The density of Ga2O3 (R-3c) should reach 6.423 g/cm³ within 0.006 g/cm³. The strain along [11-20] under uniaxial stress is varied to find the point. Method: PBEsol, program: Quantum ESPRESSO. The available settings are -2.4, -1.2, 0, +1.2 and +2.4 %. No others can be run.

The first run is at 0 %. It gives 6.400 g/cm³. The value so far is too low. It is known that stretching a crystal usually lowers its density. So the next setting is -2.4 %. It gives 6.452 g/cm³. A straight line through the last two runs reaches the target at about -1.1 %. The nearest available setting is -1.2 %. It gives 6.424 g/cm³. Done. -1.2 %, with 6.424 g/cm³. Total: three runs.